This example searches among 12 crystals of space group P3m1 that contain sulfur. The goal is a maximum zone-centre phonon frequency without LO shift of 306 cm⁻¹, within 5 cm⁻¹. Each run calculates one candidate with PBEsol in Quantum ESPRESSO.

Each candidate's bulk modulus is known from earlier calculations and is shown in the table.

```
candidate   bulk modulus (GPa)
Cd4TeS3                     54
Hg6Te3Se2S                  46
ScAgS2                      80
Zn3TeSeS                    62
Cd2TeS                      48
Cd2HgS3                     61
Zn2CdS3                     71
MgZnCdS3                    64
Zn2TeS                      61
Hg2TeS                      48
Zn3Te2S                     57
ZnBeS2                      86
```

For crystals of space group P3m1 that contain sulfur, earlier results link the two properties: a higher bulk modulus mostly comes with a higher maximum zone-centre phonon frequency without LO shift. This tells us which candidate to try.

First we calculate ZnBeS2. This gives 567 cm⁻¹.

Too high. We move to a lower bulk modulus and choose Cd2TeS (48 GPa). This gives 258 cm⁻¹.

Draw a straight line through the last two points. It meets the target near a bulk modulus of 54 GPa. The closest remaining candidate is Cd4TeS3 (54 GPa). The result is 289 cm⁻¹.

A straight line through the last two results puts the target at a bulk modulus of about 57 GPa. Of the crystals left, Zn3Te2S comes nearest, with 57 GPa. It gives 302 cm⁻¹.

This is the crystal sought. We found it after four runs.